The aim is to identify, among 13 crystals that contain gallium, a crystal whose band gap is 4.9 eV within 0.2 eV. Calculations with mBJ in VASP are performed on one candidate at a time. Structural relaxation preceded these calculations and was performed with PBEsol.

The mean atomic mass of each candidate is already known and is listed in the following table.

```json
[
  {"candidate": "Sc3AlGaN5", "structure": "Cm", "mean atomic mass (u)": 30.16},
  {"candidate": "Al2GaInN4", "structure": "P3m1", "mean atomic mass (u)": 36.82},
  {"candidate": "AlGa3O6", "structure": "Cm", "mean atomic mass (u)": 33.21},
  {"candidate": "AlGaO3", "structure": "Cm", "mean atomic mass (u)": 28.94},
  {"candidate": "Mg2Al3GaO8", "structure": "Cm", "mean atomic mass (u)": 23.38},
  {"candidate": "YGaO3", "structure": "P3m1", "mean atomic mass (u)": 41.33},
  {"candidate": "Ga2In2SbAs3", "structure": "Pm", "mean atomic mass (u)": 89.45},
  {"candidate": "AlGaCu2O4", "structure": "P2/m", "mean atomic mass (u)": 35.97},
  {"candidate": "GaAlSb2", "structure": "R3m", "mean atomic mass (u)": 85.06},
  {"candidate": "ScAlGaInO6", "structure": "R3", "mean atomic mass (u)": 35.25},
  {"candidate": "Al2GaAs3", "structure": "Imm2", "mean atomic mass (u)": 58.08},
  {"candidate": "Sc3Ga3WO12", "structure": "R3", "mean atomic mass (u)": 37.89},
  {"candidate": "ScAl2GaO6", "structure": "R3", "mean atomic mass (u)": 26.46}
]
```

Among crystals that contain gallium, previous calculations indicate that a higher mean atomic mass generally accompanies a smaller band gap. The search is directed accordingly.

The initial candidate, ScAl2GaO6, gives a value of 6.5 eV.

Since the value exceeds the target, the search turns to a crystal with a higher mean atomic mass, namely YGaO3 (41.33 u). The result is 3.5 eV.

According to a straight line through the two most recent results, the target corresponds to a mean atomic mass of about 34.39 u. The candidate closest to this value is ScAlGaInO6, with 35.25 u, and it produces 5.0 eV.

This crystal thus satisfies the condition of the search, which ends here.